Here is our question. Which of 9 crystals of space group Pmm2 has a Young's modulus of 159.81 GPa, within 8.00 GPa? We calculate the Young's modulus for one candidate at a time, using PBE in CP2K.

Here is a table of the formation energy for all candidates. The values come from earlier calculations.

```
candidate	formation energy (eV/atom)
AlGaSbP	-0.2922
AlGaPN	-0.4886
PtIrWMo	-0.3243
TaNbP2	-1.0190
Si5GeSn2	0.1190
TiAl3	-0.2509
Al4SbAs3	-0.4022
TiVGe2	-0.2671
BaSrTiSnO6	-2.5842
```

For crystals of space group Pmm2, a higher formation energy mostly goes with a lower Young's modulus. Earlier results show this. It helps us pick the next candidate. The search starts at PtIrWMo. There the Young's modulus is 450.01 GPa. The value lies above the target. The next candidate should have a higher formation energy. Si5GeSn2 has 0.1190 eV/atom, and it gives 112.20 GPa. A straight line through the last two results puts the target at a formation energy of about 0.0565 eV/atom. Of the remaining candidates, TiAl3 comes nearest (−0.2509 eV/atom), and it gives 155.19 GPa. So this crystal matches the target of 159.81 GPa. We can stop the search now.